I want the share of Se replaced by Te at which PbSe (rock salt) has a Debye temperature of 189.6 K, to within 1.0 K. The runs are PBE calculations in Quantum ESPRESSO. My calculations are restricted to 0, 25, 50, 75 and 100 %, so the answer has to come from those runs.

I start at 75 %, which gives 179.5 K. Too low. With a single run I cannot tell the direction, so I make a second run at 25 %, which gives 189.1 K. That is inside the tolerance, and I need no further runs.